The strain along [11-20] under uniaxial stress is sought at which the volume per atom of Mn3Ga2Co6Ge (P-3m1) comes to 11.69 Å³ (tolerance 0.01 Å³). Method: MACE-MPA-0 in MACE. The available settings are -4.5, -3, -1.5 and 0 %, and no others.

The run at 0 % comes out at 11.82 Å³. The current value is too high. As stretching a crystal usually gives it more volume, -3 % is the setting to try next. It gives 11.69 Å³. This lies within the tolerance. Done after two runs.